This search looks for the share of Rb replaced by K at which the density of Rb2Pd3Te4 (Fddd) comes to 5.47 g/cm³, within 0.01 g/cm³, using PBE in VASP. The available runs cover 0, 25, 50, 75 and 100 % and no other settings.

A first run at 50 % returns 5.45 g/cm³.

To find the direction after a result below the target, we run at 100 % and obtain 5.35 g/cm³.

The direction of the last step is wrong. A run on the other side, at 25 %, yields 5.50 g/cm³.

The target of 5.47 g/cm³ lies between the results for 25 % and 50 %, which are neighbouring settings, but neither result falls within the tolerance. The closest is 50 %, with 5.45 g/cm³. A straight line between the two results reaches the target at about 40 %.